Dependence of the volume per atom of AuSn (NiAs type) on the biaxial strain in the (0001) plane

The aim here is to find the biaxial strain in the (0001) plane that gives AuSn (NiAs type) a volume per atom of 23.5 Å³ within 0.1 Å³. All calculations were done with PET-OMat-S in UPET 0.3.1. Only -2.4, -1.2, 0, +1.2 and +2.4 % can be used as settings.

At 0 %, the first calculation yields 23.9 Å³. At this point the result was too high. It is known that stretching a crystal usually gives it more volume, so the next run used -2.4 % and gave 23.2 Å³. Drawing a straight line through the two most recent results puts the target at roughly -1.4 %. The nearest setting I can use is -1.2 %. It gives 23.5 Å³. This falls within the tolerance, which ends the search after three runs.